We want to find the strain along [1-100] under uniaxial stress at which the transverse strain of BiSbS3 (R3m) comes to 1.028 %, to within 0.100 %, using PBE+D3(BJ) calculations in GPAW. Only the settings -3, -1.5, +1.5 and +3 % are available for runs.

The first run, at −1.5 %, gives 0.493 %.

Our current value was too low. Physics helps here: a crystal that is stretched in one direction usually shrinks across it. That fixes the side of the next setting, −3 %, and the run there gave 1.004 %.

That meets the target of 1.028 % within the tolerance, which ends the search after two runs.